Finding the biaxial strain in the (100) plane at which TiO2 (P4_2/mnm) reaches a given band gap

TiO2 (P4_2/mnm): which biaxial strain in the (100) plane gives a band gap of 2.01 eV, to within 0.01 eV? Calculations with WC in FLEUR MaX-R8.1 should answer this. These calculations use geometries relaxed earlier with PBE. The available settings are -3, -1.5, 0, +1.5 and +3 %. No runs are possible between or beyond them.

Starting at 0 % gives 1.82 eV. Too low so far, and one run does not show which way to move. Second run at +1.5 %: 1.79 eV. Since the last step went away from the target, the next run is at -1.5 %, on the other side. It gives 1.91 eV. A straight line through the last two runs reaches the target at about -4.0 %. Nearest available setting is -3 %, which gives 2.01 eV. That meets the target of 2.01 eV within tolerance. No further runs needed.